At which biaxial strain in the (001) plane does the mean nearest-neighbour distance of In4SbAs2P (Pmm2) reach 2.6234 Å, within 0.0010 Å? GFN1-xTB calculations in tblite answer this. Calculations are available only at -2.4, -1.2, 0, +1.2 and +2.4 %.

At -2.4 %, the starting point, the result is 2.6176 Å. The value so far is too low. Since stretching a crystal usually moves its atoms apart, the next run uses -1.2 %, which gives 2.6234 Å. This is within the tolerance of the target, and the search ends after two runs.